**Adjusting pressure to reach a target lattice parameter c for Sr3HfTi2O9 (P4/mmm)**

At which pressure does the lattice parameter c of Sr3HfTi2O9 (P4/mmm) equal 11.85 Å, within 0.01 Å? MACE-MPA-0 calculations in MACE are used to answer this. Runs are available at 0, 2.5, 5 and 7.5 GPa and at no intermediate or further settings.

The first calculation is done at 0 GPa and gives 11.99 Å. The result so far is too high. Since pressure usually shortens the lattice parameters, the next run used 5 GPa, which gave 11.88 Å. The straight line through the two most recent results crosses the target at about 6.4 GPa. At 7.5 GPa, the nearest setting available, the result is 11.83 Å. The target of 11.85 Å lies between the results for 5 GPa and 7.5 GPa, which are neighbouring settings, but neither result is within the tolerance. The closest is 7.5 GPa, with 11.83 Å. A straight line between the two results reaches the target at about 6.5 GPa.